### Adjusting biaxial strain in the (001) plane to reach a chosen density in GaSb (zinc blende)

The question addressed is which biaxial strain in the (001) plane gives GaSb (zinc blende) a density of 5.512 g/cm³ to within 0.010 g/cm³. The answer comes from a series of r2SCAN calculations in the unnamed plane-wave code. The available settings are -2, -1, 0, +1 and +2 %, and runs at any other setting are not possible.

A first calculation at +1 % yields 5.455 g/cm³.

The value obtained so far is too low. Because stretching a crystal usually lowers its density, the search moves to 0 %, which gives 5.517 g/cm³.

This result lies within the tolerance around the target of 5.512 g/cm³, so the search stops here after two runs.